At which biaxial strain in the (0001) plane does the density of MgZnO2 (R-3m) reach 5.515 g/cm³, within 0.010 g/cm³? This section answers the question with rigid-ion Morse calculations in LAMMPS 22 Jul 2025. Calculations are available at -1, 0, +1 and +2 % and at no other settings.

The search begins with a run at 0 %, which gives 5.440 g/cm³. At this point the value is too low. It is known that stretching a crystal usually lowers its density, so the search moves to -1 %. The result there is 5.516 g/cm³.

Since this is close enough to 5.515 g/cm³, the search is complete. Between the runs, an interpolation gives about -0.99 % as the point where the value equals 5.515 g/cm³ exactly.